### Screening crystals that contain molybdenum for a given Debye temperature

The aim is to find, among 9 crystals that contain molybdenum, one with a Debye temperature of 358.6 K (tolerance 9.0 K). Each candidate is calculated in turn with PET-OMat-S in UPET 0.3.1.

From earlier calculations, the candidates have the following mean nearest-neighbour distances:

```
candidate            mean nearest-neighbour distance (Å)
Hf2NbMoN4 (P3m1)                                    2.24
Co2NiMo (Pmm2)                                      2.47
Zr3MoN4 (Cmmm)                                      2.26
W2MoSi6 (I4/mmm)                                    2.61
TaNbCo12Mo2 (P-6m2)                                 2.50
WMoSi4 (Cmmm)                                       2.61
NbMo2Ge6 (C222)                                     2.65
TaW4Mo3 (Cmmm)                                      2.74
Zn6Mo (Fm-3m)                                       2.73
```

The choice is guided by earlier results for crystals that contain molybdenum: where the mean nearest-neighbour distance is larger, the Debye temperature is mostly lower.

First up is NbMo2Ge6: 440.4 K. Above the target, hence TaW4Mo3 next, whose mean nearest-neighbour distance of 2.74 Å is larger. Result: 362.0 K. The target, 358.6 K, is met within tolerance, so the search ends with this crystal after two runs.